## The refractive index of crystals of space group R3 that contain oxygen: a screening for a target value

The question is which of 14 crystals of space group R3 that contain oxygen has a refractive index of 1.97, to within 0.01. Candidates are calculated one after the other with r2SCAN in the unnamed code.

Previous calculations have determined the minimum direct gap of all candidates. The table gives these results.

| candidate | minimum direct gap (eV) |
|---|---|
| AlIn3O6 | 2.542 |
| Sc2GaInO6 | 3.982 |
| YAl3O6 | 5.892 |
| Cd2SiGeO6 | 2.840 |
| MgSc2HfO6 | 5.176 |
| Sc2AlInO6 | 4.587 |
| HfZn2SiO6 | 4.180 |
| YIn3O6 | 2.704 |
| GaIn3O6 | 2.141 |
| Y3AlO6 | 5.318 |
| MgHfAl2O6 | 5.864 |
| Mg2SiGeO6 | 5.780 |
| ScIn3O6 | 2.893 |
| NaZr2BiO6 | 3.733 |

In crystals of space group R3 that contain oxygen, the refractive index and the minimum direct gap have mostly varied in opposite directions in earlier results. The search relies on this tendency when choosing candidates.

The search starts with GaIn3O6, which gives 2.10.

Too high a value calls for a larger minimum direct gap. The candidate NaZr2BiO6, with 3.733 eV, is calculated next and gives 2.18.

The result for NaZr2BiO6 moved away from the target, against the rule of thumb. The minimum direct gap is therefore not all that counts. The search goes on. Since the result is too high, a candidate with a larger minimum direct gap is chosen. YAl3O6 has a minimum direct gap of 5.892 eV and gives 1.87.

The last two results define a straight line that meets the target at a minimum direct gap near 5.196 eV. The candidate MgSc2HfO6, with 5.176 eV, comes closest. The calculation gives 2.02.

Drawing a straight line through the two latest results gives a minimum direct gap of roughly 5.415 eV. Among those left, Y3AlO6 lies nearest, at 5.318 eV. It yields 1.97.

This crystal is therefore the one sought, and the search ends.